For BaSrHf2O6 (P4/mmm), the density is to be brought to 7.72 g/cm³, within 0.01 g/cm³, by choosing the strain along [110] under uniaxial stress. Calculations with PET-OMat-S in UPET 0.3.1 at different settings settle the question. Here the available settings are -2.4, -1.2, 0, +1.2 and +2.4 %, and results exist for no others.

The search opens with a run at 0 %, which gives 7.76 g/cm³. We know that stretching a crystal usually lowers its density. With the value so far too high, this tells us to continue with +2.4 %, and that run yields 7.67 g/cm³. A straight line through the last two runs reaches the target at about +1.1 %. The nearest available setting is +1.2 %, which gives 7.72 g/cm³. With this result inside the tolerance, the search is finished.